This entry determines, by calculations with PBEsol in VASP, the biaxial strain in the (001) plane that brings the volume per atom of Ni2PdPtGe4 (Pm) to 14.89 Å³ within 0.02 Å³. Calculations are available at the following settings only: -2, -1, 0, +1 and +2 %.

The search begins at 0 %, which gives 14.66 Å³. The search has so far produced a value that is too low. Because stretching a crystal usually gives it more volume, it proceeds to +1 %, where the result is 14.79 Å³. A linear estimate from the last two results places the target near +1.8 %. The closest setting that can be used is +2 %, which yields 14.90 Å³. This falls within the tolerance of the target, so the search ends.

The following table gives every run, in the sequence in which it was performed.

| strain (%) | volume per atom (Å³) |
|---|---|
| 0 | 14.66 |
| 1 | 14.79 |
| 2 | 14.90 |